# Which biaxial strain in the (0001) plane gives TiSnS4 (P-3m1) the density we want

Here's the question. At what biaxial strain in the (0001) plane does the density of TiSnS4 (P-3m1) reach 3.998 g/cm³, within 0.006 g/cm³? We answer it with PBE+D3(BJ) calculations in VASP. Runs are possible at 0, +0.8, +1.6 and +2.4 %. That's the full list.

First run: +0.8 %. Result: 3.952 g/cm³. The last value was too low. We know stretching a crystal usually lowers its density. That tells us the side to search. 0 % is next, and it gives 3.994 g/cm³. That is close enough to 3.998 g/cm³. The search is done after two runs.